# Screening crystals that contain nitrogen for a chosen minimum direct gap

We now ask which of 12 crystals that contain nitrogen has a minimum direct gap of 3.047 eV, within 0.100 eV, calculating the minimum direct gap for one candidate at a time with r2SCAN in VASP. All crystal structures had first been relaxed with LDA, and the calculations were then carried out on those structures. To steer the search we use the mean atomic mass, which is already known for every candidate, as shown in the table below.

| candidate | structure | mean atomic mass (u) |
|---|---|---|
| Zn2SiGeN4 | P2_1 | 36 |
| Si3N4 | P6_3/m | 20 |
| TaNbN2 | Imm2 | 75 |
| ScAlN2 | R-3m | 25 |
| HfGe5N8 | I-4 | 47 |
| Ta3N5 | Imm2 | 77 |
| SiGe5N8 | I-4 | 36 |
| YSc5N6 | C2/m | 33 |
| Y6ScGaN8 | C2/m | 48 |
| Al2GaN3 | P6_3mc | 28 |
| YScGaN3 | P3m1 | 41 |
| Nb3Al3N8 | P-6 | 34 |

Earlier results for crystals that contain nitrogen show that those with a higher mean atomic mass mostly have a smaller minimum direct gap, and this guides our choice among the candidates.

We start with Si3N4, whose minimum direct gap comes out as 5.235 eV. Since the result is too high, Y6ScGaN8 comes next. Its mean atomic mass of 48 u is higher. The calculation gives 1.011 eV. As the last result is too low, we pick ScAlN2, whose mean atomic mass of 25 u is lower, and find 3.040 eV. That falls within the tolerance, so the search ends here with this crystal after three runs.